Runs at different values of the biaxial strain in the (0001) plane were performed with optB88-vdW in SIESTA in order to bring the volume per atom of BN (P-6m2) to 9.185 Å³, within 0.030 Å³. The settings accessible to the calculations are restricted to 0, +1, +2 and +3 %.

Starting at 0 %, the calculation yields 8.820 Å³. Because stretching a crystal usually gives it more volume, and the current value is too low, the search was moved to +2 %. There, 9.192 Å³ was obtained. Since the deviation from 9.185 Å³ is within the tolerance, this setting was accepted and the search was terminated after two runs. By interpolating between the calculated points, a setting of about +1.96 % is estimated for a value of exactly 9.185 Å³.